Which of the crystals of space group R3m that contain tellurium has the wanted maximum zone-centre phonon frequency without LO shift

Among 12 crystals of space group R3m that contain tellurium, one is sought whose maximum zone-centre phonon frequency without LO shift lies within 20 cm⁻¹ of 336 cm⁻¹. Candidates are calculated one after the other, using PBE in the unnamed code. The table lists the volume per atom of each candidate, taken from earlier calculations.

| candidate | volume per atom (Å³) |
|---|---|
| CdHgTeSe | 33.26 |
| HgPbTe2 | 42.55 |
| Pb4TeSeS2 | 29.76 |
| Mg2Zn3Te3Se2 | 28.64 |
| ZnBe3Te2S2 | 19.99 |
| Cu3TeS3Cl | 20.61 |
| In4CdAs4Te | 30.83 |
| SnPbTeS | 30.06 |
| CdSnTeS | 26.85 |
| LiInTe2 | 33.82 |
| Zn5Te2S3 | 23.75 |
| TiZnTeC | 19.83 |

Earlier results for crystals of space group R3m that contain tellurium show that a larger volume per atom mostly goes with a lower maximum zone-centre phonon frequency without LO shift. This guides the choice of candidates.

The search starts with Pb4TeSeS2. The result is 211 cm⁻¹. The result is below the target. The next candidate should have a smaller volume per atom. CdSnTeS, at 26.85 Å³, gives 161 cm⁻¹. The run for CdSnTeS went the wrong way. The volume per atom evidently does not settle the outcome by itself. Because the last value is too low, the next candidate should have a smaller volume per atom. Cu3TeS3Cl, at 20.61 Å³, is chosen and yields 332 cm⁻¹. That is close enough to 336 cm⁻¹. This crystal is the one looked for.